## Finding the pressure that gives Tl6SiGeF14 (Cmmm) a wanted minimum direct gap

Using LAK in VASP 6.6.1, we look for the pressure at which the minimum direct gap of Tl6SiGeF14 (Cmmm) comes to 3.942 eV, with a tolerance of 0.005 eV. We first relax all structures with r2SCAN and then carry out the calculations on them. For this question, the available settings are 0, 1.5, 3, 4.5 and 6 GPa, and we cannot compute any values in between.

At 0 GPa, our first run yields 3.956 eV.

I start at one end of the range, and the result is too high. This leaves settings on one side only. With 3 GPa, the value becomes 3.902 eV.

Since the results at 0 GPa and 3 GPa bracket the target, we choose 1.5 GPa, which lies between them, and obtain 3.930 eV.

The target of 3.942 eV lies between the results for 0 GPa and 1.5 GPa, two neighbouring settings, but neither result falls within the tolerance. The closest is 1.5 GPa, with 3.930 eV. A straight line between the two results reaches the target at about 0.8 GPa.